At which strain along [110] under uniaxial stress does Pt2Si (I4/mmm) have a Fermi velocity of 9.8 ×10⁵ m/s? A deviation of up to 0.1 ×10⁵ m/s is accepted. The search uses LDA calculations run in GPAW. The crystal structures had been relaxed with r2SCAN before these calculations. No runs can be made at settings other than -2, -1, 0, +1 and +2 %.

The search starts at +2 %. The result is 8.2 ×10⁵ m/s.

Run 1 used the outermost setting. The value was below the target. Settings past this end do not exist. The search therefore continues inward with +1 %. This run gives 9.8 ×10⁵ m/s. This value is within the tolerance around the target of 9.8 ×10⁵ m/s. The search is complete after two runs.